Using Quantum ESPRESSO with PBEsol, a series of runs for CaTl2Si2 (P4mm) was made to locate the biaxial strain in the (110) plane that gives a volume per atom of 28.27 Å³ to within 0.04 Å³. At -1, -0.5, 0, +0.5 and +1 %, and at no other setting, runs could be performed.

A value of 28.43 Å³ is obtained in the first run, at 0 %. Given that stretching a crystal usually gives it more volume, and that the value so far is too high, the next setting is -1 %. It gives 28.05 Å³.

Joining the last two runs by a straight line gives an estimate of about -0.42 %, and the closest setting that can be used, -0.5 %, gives 28.25 Å³. This lies within the tolerance, so the search ends here.